The aim is to identify, among 10 crystals of space group P4/mmm, one whose volume per atom equals 12.3 Å³ within 0.4 Å³. Each candidate is calculated separately in the unnamed plane-wave code using HSE12s. Each candidate is listed below with its previously known mean atomic mass.

| candidate | mean atomic mass (u) |
|---|---|
| SrYFe2O5 | 41 |
| Ti2Pb2O5 | 66 |
| In2SeS | 85 |
| Nb3In | 98 |
| Ti3In | 65 |
| Al4GaIr5 | 114 |
| Ta3In | 164 |
| Sr2Ti2O5 | 39 |
| In4CuPd | 105 |
| CaYFe2O5 | 36 |

The search is guided by earlier results for crystals of space group P4/mmm: in these, a higher mean atomic mass is mostly accompanied by a larger volume per atom. The first candidate is In2SeS, whose volume per atom comes out as 23.6 Å³. That is too high, so the next candidate has a lower mean atomic mass: CaYFe2O5, at 36 u. It gives 12.0 Å³. This crystal therefore meets the target of 12.3 Å³ within the tolerance and is the one sought.